### Selecting from crystals that contain indium by maximum zone-centre phonon frequency without LO shift

This search aims to identify, among 9 crystals that contain indium, one whose maximum zone-centre phonon frequency without LO shift equals 620 cm⁻¹ within 20 cm⁻¹. The maximum zone-centre phonon frequency without LO shift of each candidate is computed individually with HSE06 in the unnamed code.

Values of the volume per atom from earlier calculations are available for all candidates and are collected below.

| candidate | structure | volume per atom (Å³) |
|---|---|---|
| In2Au | antifluorite | 23.83 |
| In2Rh | antifluorite | 21.02 |
| In2Rh | P4/mmm | 21.02 |
| In2Ni6C | Fm-3m | 11.82 |
| In7Au4Pd | P-43m | 23.01 |
| GaIn3N4 | P-43m | 14.35 |
| In2AgAuS4 | I-4 | 24.50 |
| In4C3 | R-3m | 16.80 |
| In2Ir | I4/mcm | 20.16 |

Earlier results for crystals that contain indium show that those with a larger volume per atom mostly have a lower maximum zone-centre phonon frequency without LO shift. This guides the choice of candidates.

The first candidate is In2Rh (antifluorite), with a calculated maximum zone-centre phonon frequency without LO shift of 163 cm⁻¹. Since the value falls short of the target, the next candidate should have a smaller volume per atom. The calculation for In2Ni6C, whose volume per atom is 11.82 Å³, gives 613 cm⁻¹. This satisfies the tolerance, so the crystal is the one sought. The search required two runs in total.